Screening crystals with the Heusler structure for one particular bulk modulus

Which of 10 crystals with the Heusler structure has a bulk modulus of 66.8 GPa, within 7.0 GPa? The bulk modulus is calculated with r2SCAN in VASP, one candidate at a time.

The mean nearest-neighbour distance of every candidate is known from previous calculations. Here they are.

| candidate | mean nearest-neighbour distance (Å) |
|---|---|
| FeCo2Pb | 2.63 |
| Ni2AgGe | 2.56 |
| FeRu2Sn | 2.68 |
| LaTlHg2 | 3.26 |
| TiRu2Sn | 2.71 |
| MnCo2Si | 2.42 |
| LaAlHg2 | 3.17 |
| TiCo2Sn | 2.62 |
| NbAlFe2 | 2.54 |
| HfRu2Sn | 2.77 |

For crystals with the Heusler structure, the mean nearest-neighbour distance and the bulk modulus tend to move in opposite directions. Earlier results show that a larger mean nearest-neighbour distance mostly means a lower bulk modulus. The search follows that hint. Starting with LaTlHg2, we get 55.3 GPa. This is below the target. A candidate with a smaller mean nearest-neighbour distance should help, and HfRu2Sn has one, at 2.77 Å. Its result is 221.0 GPa. A linear estimate from the last two results points to a mean nearest-neighbour distance near 3.23 Å. The closest remaining candidate is LaAlHg2, with 3.17 Å. Its result is 64.6 GPa. This crystal is the one the search was looking for.